Among 10 crystals of space group P3m1, the aim was a maximum zone-centre phonon frequency without LO shift of 521 cm⁻¹ to within 8 cm⁻¹. Each candidate was calculated in turn with PBE+D3(BJ) in SIESTA 5.4.2.

Earlier calculations had given the mean nearest-neighbour distance for every candidate, as listed below.

| candidate | mean nearest-neighbour distance (Å) |
|---|---|
| GaAlAs2 | 2.4661 |
| In2SbAs | 2.7136 |
| Ga2AsP | 2.4018 |
| Al2SbAs | 2.5294 |
| HgPbTeSe | 2.8110 |
| CdHgTeSe | 2.7202 |
| ZnHgSeS | 2.4408 |
| Cd4SeS3 | 2.5381 |
| LaLuO3 | 2.2884 |
| Ga2SbAs | 2.5342 |

Among crystals of space group P3m1, earlier results had shown that the maximum zone-centre phonon frequency without LO shift was mostly lower where the mean nearest-neighbour distance was larger. We used this to pick candidates.

The maximum zone-centre phonon frequency without LO shift of Al2SbAs, the first candidate, was 364 cm⁻¹.

Since the result was too low, we chose LaLuO3, with a smaller mean nearest-neighbour distance of 2.2884 Å. It gave 515 cm⁻¹.

It met the target of 521 cm⁻¹, so no further crystals were examined.